### Which pressure gives Hf3Ta2Te2Se8 (P3m1) the wanted volume per atom

For Hf3Ta2Te2Se8 (P3m1), we look for the pressure at which the volume per atom equals 24.268 Å³ to within 0.070 Å³. Each run uses r2SCAN+D3(BJ) in VASP 6.6.1. Runs are possible only at 0, 0.5, 1, 1.5 and 2 GPa, so the answer is limited to these settings.

The first run, at 0 GPa, gives 24.796 Å³. So far the result is too high. It is known that pressure lowers the volume per atom. This points to 0.5 GPa as the next setting, which yields 24.416 Å³. The value moved toward the target without reaching it. At 1 GPa, further on, the result is 24.090 Å³. Between the neighbouring settings 0.5 GPa and 1 GPa, the result passes 24.268 Å³, but neither setting lands within the tolerance. The best available is 0.5 GPa, which gives 24.416 Å³. Interpolating linearly between the two results gives an estimate of about 0.73 GPa.